**Lattice parameter a of TiTaNbN3 (P3m1) versus pressure: search for a target value**

We search for the pressure that brings the lattice parameter a of TiTaNbN3 (P3m1) to 3.0087 Å, within 0.0030 Å, using PBEsol calculations in Quantum ESPRESSO 7.5. Calculations are available only at 0, 5, 10 and 20 GPa.

A first run at 0 GPa gives 3.0368 Å. The result so far is too high. The search continues on the side indicated by the fact that pressure usually shortens the lattice parameters, with 5 GPa giving 3.0213 Å.

The last two runs, joined by a straight line, point to about 9.1 GPa. The nearest setting, 10 GPa, gives 3.0070 Å. This lies within the tolerance, and the search is complete.

All runs described above, in the order performed:

```json
[
  {"pressure (GPa)": 0, "a (Å)": 3.0368},
  {"pressure (GPa)": 5, "a (Å)": 3.0213},
  {"pressure (GPa)": 10, "a (Å)": 3.0070}
]
```